Reaching a chosen strain normal to the plane in MgBr2 (CdI2 type) by adjusting biaxial strain in the (0001) plane

Our aim is to tune the biaxial strain in the (0001) plane until the strain normal to the plane of MgBr2 (CdI2 type) equals -0.32 % within 0.05 %, with every step computed using PET-OMat-S+D3(BJ) in UPET. A run is possible at each of -1, -0.5, +0.5 and +1 %, and these are the only settings we can use.

Starting at -0.5 %, we obtain 0.28 %. The result up to this point is too high. It is known that a crystal that is stretched in a plane usually gets thinner across it, so the setting has to be shifted accordingly, and with +1 % the calculation gives -0.49 %.

From the last two points, a straight line hits the target at about +0.67 %. Running at +0.5 %, as close as the settings allow, yields -0.29 %. This meets the target of -0.32 % within the tolerance, and so the search is finished.